The longitudinal speed of sound of HgTe (zinc blende) depends on the pressure. We seek the setting that gives 2.783 km/s, within 0.020 km/s, using calculations with PBEsol in Quantum ESPRESSO 7.5. Runs may be carried out at 0, 2, 4 and 8 GPa, and at no other settings.

The calculation at 2 GPa, our starting point, gives 2.926 km/s. This value is too high. One run alone cannot show which way to go, so we next calculate at 8 GPa, with the result 3.216 km/s.

Drawing a straight line through the two most recent points, we expect the target at roughly -1.0 GPa. The closest setting we can use is 0 GPa. It gives 2.786 km/s. The result is within the tolerance, so the target of 2.783 km/s is met and no further runs are needed.